The share of S replaced by Se that gives ZnS (rock salt) a chosen density of states near the Fermi level

This entry finds the share of S replaced by Se at which the density of states near the Fermi level of ZnS (rock salt) reaches 0.19 states/eV per atom, within 0.01 states/eV per atom. Calculations with r2SCAN+rVV10 in the unnamed plane-wave code supply each value. Runs are possible at 16.7, 50, 83.3 and 100 % only.

At 50 %, the first calculation gives 0.24 states/eV per atom. The value is too high, and a single run gives no direction, so the next run uses 100 %. It yields 0.31 states/eV per atom. A straight line through the two latest results meets the target near 14 %. The closest available setting is 16.7 %, which gives 0.19 states/eV per atom. This meets the target of 0.19 states/eV per atom within the tolerance, so no further run follows.